The search determines the pressure at which the lattice parameter a of SrCaZrHfO6 (F-43m) reaches 8.149 Å to within 0.008 Å, using PBEsol calculations in VASP. Values exist only at 0, 3, 6 and 12 GPa, with no intermediate settings.

Initially, at 0 GPa, the value is 8.197 Å.

It is known that pressure usually shortens the lattice parameters. As the value obtained so far is too high, 3 GPa is chosen next and yields 8.151 Å. The target of 8.149 Å is thus met within the tolerance.